Screening crystals that contain zinc by volume per atom

Which of 13 crystals that contain zinc has a volume per atom of 22.92 Å³, within 0.70 Å³? We calculated the volume per atom one candidate at a time with r2SCAN in the unnamed code. Below, each candidate is shown with its known mean atomic mass.

<table>
<tr><th>candidate</th><th>mean atomic mass (u)</th></tr>
<tr><td>ZnCdTeSe (R3m)</td><td>96</td></tr>
<tr><td>TiZn2SnO6 (R3)</td><td>39</td></tr>
<tr><td>La2MgZn (P4/mmm)</td><td>92</td></tr>
<tr><td>Sc2ZnGa (P4/mmm)</td><td>56</td></tr>
<tr><td>Zn2CdWO6 (Imm2)</td><td>52</td></tr>
<tr><td>ScZn2Al2InO8 (C2/m)</td><td>34</td></tr>
<tr><td>Zn4SiGe3N8 (P1)</td><td>39</td></tr>
<tr><td>Zn3CdS4 (P-43m)</td><td>55</td></tr>
<tr><td>Zn2AlAgS2O2 (Fmm2)</td><td>45</td></tr>
<tr><td>SrZn2O3 (Immm)</td><td>44</td></tr>
<tr><td>Zn2Hg3Pb3Se8 (Cmm2)</td><td>124</td></tr>
<tr><td>MgZn (Amm2)</td><td>45</td></tr>
<tr><td>Zn2SiO4 (Pbam)</td><td>32</td></tr>
</table>

The choice is guided by earlier results for crystals that contain zinc, in which a higher mean atomic mass mostly came with a larger volume per atom.

The search began with SrZn2O3, with a result of 12.30 Å³. The value is below the target, and the next candidate therefore has a higher mean atomic mass. For La2MgZn, with 92 u, the result is 28.70 Å³. This is too high, so we turned to a crystal with a lower mean atomic mass: Sc2ZnGa, whose mean atomic mass is 56 u, gives 18.48 Å³. Taken together, the results so far and the rule guiding the search place the wanted crystal at a mean atomic mass between 56 u and 92 u, but none of the remaining untried candidates falls in that range. The closest result was that of Sc2ZnGa, at 18.48 Å³, so the search ends here after three runs without a match.